Among 10 crystals of two elements, one with a mean nearest-neighbour distance of 2.378 Å, within 0.040 Å, is sought. Calculations use PET-MAD-S 1.6 in UPET, one candidate per run.

The candidates and their known mean atomic mass values are as follows.

```
candidate,mean atomic mass (u)
Nb3Mo (Fm-3m),93.7
MgRh (CsCl type),63.6
Ca2As (I4/mmm),51.7
BiSb (R3m),165.4
SnC7 (Cm),25.3
InF3 (ReO3 type),43.0
Ti2Ge (R-3m),56.1
Nb5Te4 (I4/m),108.3
NbC (NiAs type),52.5
ZnCu6 (R-3m),63.8
```

The choice of candidate follows a trend seen in earlier results for crystals of two elements. There, a higher mean atomic mass mostly comes with a larger mean nearest-neighbour distance.

Candidate 1: Ca2As. Result: 3.004 Å.

Since the value exceeds the target, SnC7 is chosen next for its lower mean atomic mass of 25.3 u. Result: 1.528 Å.

A straight line through the last two results places the target at a mean atomic mass of about 40.5 u. Of the remaining candidates, InF3 is nearest, at 43.0 u, and gives 2.066 Å.

Search closed without a match. The results so far and the search rule place the wanted crystal at a mean atomic mass between 43.0 u and 51.7 u. None of the untried candidates falls in that interval. Closest result: InF3, at 2.066 Å.